# Screening crystals that contain tungsten for a target formation energy

Aim: find among 12 crystals that contain tungsten one whose formation energy is −1.0264 eV/atom, within 0.0800 eV/atom. Candidates are run one by one with PBEsol in VASP.

Earlier calculations give the following values of mean nearest-neighbour distance for the candidates.

| candidate | mean nearest-neighbour distance (Å) |
|---|---|
| WMoC2 (R-3m) | 2.1673 |
| TaWN2 (P3m1) | 1.9649 |
| ZrWSi (Ima2) | 2.6106 |
| Ga3In3WO12 (R3) | 1.9485 |
| Ta3V2WC6 (P-6) | 2.0784 |
| W2S3O3 (Fmmm) | 2.0640 |
| AlNiW4 (R-3m) | 2.5492 |
| TaW3N4 (Pmm2) | 2.1860 |
| Ba2WMoO8 (I-4) | 1.9403 |
| TaWMo2P4 (P3m1) | 2.4011 |
| K2AgWF6 (Fm-3m) | 2.2850 |
| TaCrWN3 (P3m1) | 2.1216 |

Among crystals that contain tungsten, a larger mean nearest-neighbour distance has mostly gone with a higher formation energy in earlier results. The search uses this as a guide.

The calculation for ZrWSi, the first candidate, gives −0.4668 eV/atom.

Since that is too high, AlNiW4 is run next for its smaller mean nearest-neighbour distance (2.5492 Å). It gives 0.8217 eV/atom.

The result for AlNiW4 moved away from the target, against the rule of thumb, so mean nearest-neighbour distance is not all that counts. The search goes on. Since that is too high, TaCrWN3 is run next for its smaller mean nearest-neighbour distance (2.1216 Å). It gives −0.7370 eV/atom.

Linear estimate from the last two results: a mean nearest-neighbour distance of about 2.0422 Å. The closest remaining candidate is W2S3O3, at 2.0640 Å, which gives −1.0420 eV/atom.

That is the one. Four runs in all.